**Matching a required minimum direct gap within crystals of three elements**

Among 9 crystals of three elements, the aim is to find one whose minimum direct gap equals 3.1 eV to within 0.2 eV. Candidates are calculated one after another with LDA in SIESTA. The geometries had been optimized with PBEsol prior to the calculations reported here.

The candidates and their known mean atomic mass are listed in the table below.

```
candidate	mean atomic mass (u)
Na3AsSe3 (P2_13)	54
MgAl2O4 (R3m)	20
BiSbSe3 (Cc)	114
HfGe2N4 (Cc)	54
Al2InN3 (I-4m2)	35
MgPb2Se3 (P-3m1)	113
AlBN2 (P3m1)	16
CaSnO3 (cubic perovskite)	41
GaAlN2 (Pmc2_1)	31
```

Within crystals of three elements, earlier results link a higher mean atomic mass to a smaller value of minimum direct gap in most cases. The candidates are chosen accordingly.

1. The search starts with MgPb2Se3, whose minimum direct gap comes out as 0.5 eV.
2. The result lies below the target. The search therefore moves to Na3AsSe3, whose mean atomic mass is lower at 54 u, and obtains 2.0 eV.
3. Because the result is too low, GaAlN2 is calculated next. Its mean atomic mass of 31 u is lower, and it yields 3.2 eV.

This is the crystal that was looked for, and the search ends.